# The lattice parameter a of PtMo3 (Pm-3n) as a function of pressure

For PtMo3 (Pm-3n), we need the pressure at which its lattice parameter a comes to 4.9839 Å within 0.0060 Å. We find it with PET-MAD-S 1.6 runs in UPET. Runs can only be done at 0, 5, 10 and 20 GPa.

At 5 GPa, the first result is 4.9491 Å.

The value so far is too low. Since pressure usually shortens the lattice parameters, the next run uses 0 GPa, which gives 4.9868 Å. This lies within the tolerance of the target, so the search ends after two runs.